## CrPdO2 (C2/m): the strain along [010] under uniaxial stress needed for a target density

The aim is the strain along [010] under uniaxial stress at which the density of CrPdO2 (C2/m) comes to 6.524 g/cm³, within 0.009 g/cm³. The runs use MACE-MPA-0 in MACE. No setting other than -3, -1.5, 0, +1.5 and +3 % can be run.

Starting at 0 %, the value is 6.573 g/cm³. The value so far is too high. Since stretching a crystal usually lowers its density, the next run uses +1.5 %, which gives 6.530 g/cm³. This is within the tolerance, so the search ends.